I wanted to find the thickness of a hydrogen-capped film with (110) faces at which SiGe (zinc blende) has a band gap of 1.842 eV (tolerance 0.030 eV), so I ran GPAW 26.7.0 with HSE06@PBE at several settings. Before these calculations I had relaxed the crystal structures with PBEsol. Runs are possible only at 5.9, 7.9, 9.8 and 11.8 Å.

My first run, at 9.8 Å, gave 1.670 eV. The value was below the target. Since a single run doesn't show the direction, I made a second one at 5.9 Å, which gave 2.162 eV. Since the runs at 5.9 Å and 9.8 Å bracket the target, I went to 7.9 Å in between and got 1.845 eV. This is close enough to 1.842 eV, and the search ended with that run.